The aim is to find the strain along [0001] under uniaxial stress at which Co3Si (P6_3/mmc) has a volume per atom of 10.14 Å³ (within 0.01 Å³), using PBEsol calculations carried out with the unnamed plane-wave code. At 0, +1, +2 and +3 %, and at no other setting, runs could be performed.

At 0 %, the initial value is 10.10 Å³. It is known that stretching a crystal usually gives it more volume. With the current value too low, +2 % is chosen next and yields 10.21 Å³.

The linear estimate based on the last two runs is about +0.7 %. Running at the nearest available setting, +1 %, yields 10.16 Å³. The settings 0 % and +1 % are neighbours among those available, and the target of 10.14 Å³ lies between their results. Neither result is within the tolerance, however. The closer of the two is +1 %, with 10.16 Å³, and a straight line between the two results reaches 10.14 Å³ at about +0.7 %.